The question here concerns Ta3AlC2 (P6_3/mmc): what biaxial strain in the (10-10) plane brings its in-plane stress to -5.61 GPa, give or take 1.00 GPa? Calculations with r2SCAN, carried out in the unnamed code, provide the answer. For this question we are restricted to runs at -2.4, -1.2, +1.2 and +2.4 %.

Starting at +1.2 %, we obtain 5.72 GPa. The result up to this point is too high. It is known that more stretching needs more tensile stress, so the setting has to be shifted accordingly, and with -2.4 % the calculation gives -12.82 GPa. The linear estimate based on the two most recent runs is about -1.0 %. Since -1.2 % is the nearest setting available, we calculate there and find -6.21 GPa. That is within the tolerance around the target of -5.61 GPa, which brings the search to an end.